At which biaxial strain in the (0001) plane does the maximum zone-centre phonon frequency without LO shift of Mg2ZnO3 (P-3m1) reach 737.24 cm⁻¹, within 2.00 cm⁻¹? We answer this with rigid-ion Morse calculations in LAMMPS. The setting must come from the list -2, -1, 0, +1 and +2 %, as these are the only values at which a run is possible.

The first run, at 0 %, gives 713.27 cm⁻¹. We are below the target but cannot yet tell which way to move, so we calculate at −1 % as well. This gives 724.86 cm⁻¹.

The last two runs, joined by a straight line, point to roughly −2.1 %. We choose −2 %, the nearest available setting, and find 736.81 cm⁻¹. With this value inside the tolerance, the search stops. It takes three runs in all.